The volume per atom of AlGa6SbAs6 (Cm) is to be brought to 23.45 Å³, within 0.06 Å³, by choosing the pressure. Each run is a PBEsol calculation in GPAW 26.7.0. The available settings are 0, 1, 2 and 4 GPa. Runs cannot be performed anywhere else.

Starting at 0 GPa, the calculation gives 23.80 Å³. The current result is too high. Given that pressure lowers the volume per atom, 2 GPa is the sensible next choice, and it yields 23.15 Å³. A straight line through the two latest results meets the target near 1.1 GPa, so the next run is at 1 GPa: 23.46 Å³. This is within the tolerance of the target, so the search ends here.